For CsSrCl3 (P1), we search for the share of Cl replaced by I that brings the mean nearest-neighbour distance to 3.07 Å, allowing a deviation of 0.01 Å. All runs use PBE in VASP. Only the following settings are available for runs: 0, 33.3, 66.7 and 100 %.

Starting at 33.3 %, we find 3.11 Å. This is too high, and one run cannot tell us which way to go. A second run at 66.7 % gives 3.20 Å. We moved away from the target, so the next run is at 0 %, on the opposite side. It gives 3.08 Å. We have reached the target of 3.07 Å within the tolerance, which ends the search.